Which of 9 films with (11-20) faces has an electron affinity of 4.40 eV, within 0.04 eV? The electron affinity is calculated with LDA in SIESTA 5.4.2, one candidate at a time. Earlier calculations give the band gap for each candidate. The values are listed below.

```
candidate       crystal structure                     film  band gap (eV)
GeTe(11-20)                     –  13 Å, Ge at the surface          0.686
Zn2TeSe(11-20)                R3m                    8.3 Å          1.883
SrCdF4(11-20)                R-3m                    5.9 Å          3.945
AlGaPN(11-20)                P3m1                    3.5 Å          2.389
ScInN2(11-20)                P3m1                    5.3 Å          0.946
MgCdS2(11-20)                P3m1                    4.0 Å          3.110
In2CO(11-20)                P-6m2                    3.9 Å          0.200
Hg2AsI(11-20)                 R3m                    4.4 Å          2.339
AlP(11-20)               wurtzite                    3.9 Å          2.135
```

For films with (11-20) faces, band gap and electron affinity mostly move in opposite directions in earlier results. A larger band gap thus points to a smaller electron affinity. This rule is limited to films with (11-20) faces.

AlGaPN(11-20) is calculated first and gives 3.36 eV. The result is below the target, so we pick a crystal with a smaller band gap. This is In2CO(11-20), with 0.200 eV. It yields 4.74 eV. A linear estimate from the last two results points to a band gap of about 0.739 eV. The closest candidate left is GeTe(11-20), with 0.686 eV. Its result is 4.37 eV. GeTe(11-20) gives 4.37 eV and meets the target. The search needed three runs.